The task: among 13 crystals that contain magnesium, find one with an effective hole mass of 0.325 mₑ, within 0.030 mₑ. Each candidate takes an r2SCAN calculation in VASP, run one after another.

The table below lists the band gap of every candidate, taken from earlier calculations.

<table>
<tr><th>candidate</th><th>band gap (eV)</th></tr>
<tr><td>Mg2ZnCd2Se2S3 (Cm)</td><td>2.084</td></tr>
<tr><td>MgZrCdGeO6 (R3)</td><td>3.744</td></tr>
<tr><td>MgZn2CdS4 (Amm2)</td><td>2.418</td></tr>
<tr><td>Mg4Ga2Ag2Se7S (Pm)</td><td>2.135</td></tr>
<tr><td>MgGe2SeS2 (I4/mmm)</td><td>0.672</td></tr>
<tr><td>Mg2SiPbP4 (I-4)</td><td>1.112</td></tr>
<tr><td>Mg5Cd6HgTe6S6 (P31m)</td><td>0.875</td></tr>
<tr><td>CsMg4As2P (P4/mmm)</td><td>1.702</td></tr>
<tr><td>Mg2GeSnP4 (I-4)</td><td>1.885</td></tr>
<tr><td>Mg6SiTe2C (Fm-3m)</td><td>1.171</td></tr>
<tr><td>Mg5HgSe2S4 (Cm)</td><td>2.059</td></tr>
<tr><td>CaMg2PN (P4/mmm)</td><td>0.641</td></tr>
<tr><td>MgCd6Te6Se (Cm)</td><td>1.263</td></tr>
</table>

In earlier results for crystals that contain magnesium, the effective hole mass mostly rises with the band gap, so a larger band gap points to a larger effective hole mass. This guides our choice.

The calculation for Mg6SiTe2C, the first candidate, gives 0.286 mₑ. That is too low, so the next crystal should have a larger band gap: MgCd6Te6Se, with 1.263 eV. It gives 0.249 mₑ. The result for MgCd6Te6Se moved away from the target, against the rule of thumb, so band gap is not all that counts. We continue the search. Since the value is too low, the next candidate has a larger band gap: Mg2GeSnP4 with 1.885 eV, giving 0.337 mₑ. This crystal meets the target within the tolerance, and the search ends after three runs.